Tuning the in-plane stress of SiO2 (C222_1) by biaxial strain in the (001) plane

Which biaxial strain in the (001) plane gives SiO2 (C222_1) an in-plane stress of 0.3 GPa, within 0.1 GPa? This is determined with HSE06 in the unnamed code. Calculations can be run at -1, -0.5, +0.5 and +1 % only.

A first run at +1 % yields 0.7 GPa.

The current value is too high. It is known that more stretching needs more tensile stress. The next setting is therefore +0.5 %, giving 0.3 GPa. This meets the target within the tolerance. The search ends after two runs.